We wish to determine the biaxial strain in the (0001) plane that brings the volume per atom of SiSn (wurtzite) to 27.70 Å³, to within 0.06 Å³. The calculations are made in GPAW with PBEsol. Only the settings 0, +1, +2 and +3 % are available for the calculations.

To begin with, we try +1 %, and the result is 27.28 Å³.

The current value is too low. From physics we expect the following: stretching a crystal usually gives it more volume. Following this, we continue with +2 % and obtain 27.72 Å³. Since this value is close enough to the target of 27.70 Å³, the search is complete. It took two runs.